The task is to find, among 10 crystals that contain magnesium, a crystal whose minimum direct gap is 0.54 eV within 0.10 eV. Each candidate is computed in turn with LAK in VASP.

The volume per atom of each candidate is known from earlier calculations and is listed in the table below.

| candidate | volume per atom (Å³) |
|---|---|
| Mg3As2 (P-3m1) | 21.39 |
| MgHgTeSe (Pmm2) | 32.44 |
| MgPb2TeO6 (Fm-3m) | 13.04 |
| MgGeN2 (P3m1) | 12.20 |
| Mg2Cd2TeSe3 (Cm) | 30.16 |
| MgSiO3 (Cm) | 10.30 |
| MgGeO3 (Cm) | 10.96 |
| MgGe2TeO6 (Fm-3m) | 12.05 |
| MgO (rock salt) | 9.28 |
| MgPbSe2 (I4/mcm) | 26.18 |

To guide the choice, we use a trend from earlier results for crystals that contain magnesium: those with a larger volume per atom mostly have a smaller minimum direct gap.

1. For MgGeN2, the first candidate, the result is 0.76 eV.
2. To bring the result down, the search picks a crystal with a larger volume per atom: MgPb2TeO6 (13.04 Å³). It gives 3.49 eV.
3. Against the rule of thumb, the result for MgPb2TeO6 moved away from the target, so volume per atom is not all that counts. The search continues. To bring the value down, MgPbSe2 is calculated (volume per atom 26.18 Å³, larger): 0.60 eV.

Since this crystal meets the target, the search is complete after three runs.